For TiSiC2 (R3m), the bulk modulus is to be brought to 174.0 GPa, within 1.0 GPa, by varying the biaxial strain in the (0001) plane. Calculations with PBEsol in Quantum ESPRESSO 7.5 supply the values. Calculations are available only at -0.75, 0, +0.75 and +1.5 %.

At 0 %, the starting point, the result is 189.5 GPa. A second point is needed, as the first is too high and says nothing about the trend. At +0.75 % the value is 181.8 GPa. By a linear estimate from the two most recent runs, the target lies at about +1.51 %. At +1.5 %, the nearest available setting, the result is 174.2 GPa. With the target at 174.0 GPa, the result falls within the tolerance. The search therefore stops.